# Which of the crystals of three elements had the wanted minimum direct gap

To find which of 14 crystals of three elements reached a minimum direct gap of 1.29 eV, within 0.10 eV, candidates were calculated singly with PBE in VASP. Below are the candidates together with their formation energy, as found in earlier calculations.

| candidate | structure | formation energy (eV/atom) |
|---|---|---|
| Mg4TeSe3 | P-43m | -1.14 |
| PtPbBr6 | R-3m | -0.62 |
| NbCuO3 | C2/m | -1.97 |
| La2ZnO4 | Cmce | -2.78 |
| Cs3PBr6 | Fm-3m | -1.26 |
| Zn5PbS6 | P3m1 | -0.69 |
| InHF2 | P4/mmm | -1.56 |
| AlGaO3 | Cc | -2.36 |
| BaZnO2 | P3_121 | -2.02 |
| LiAgO | I4/mmm | -1.06 |
| Zn5Te3Se2 | Cm | -0.55 |
| Si3Pb2C5 | P3m1 | 0.69 |
| MgSiO3 | Ibam | -2.80 |
| SiPbO4 | I4_1md | -1.52 |

The choice of candidates drew on a pattern seen earlier in crystals of three elements: where the formation energy was higher, the minimum direct gap was mostly smaller.

First came LiAgO, and its minimum direct gap turned out to be 1.69 eV. Since the value was above the target, Zn5PbS6 was tried next, with a higher formation energy of -0.69 eV/atom. The result was 1.31 eV. With that result, the search had found its crystal after two runs.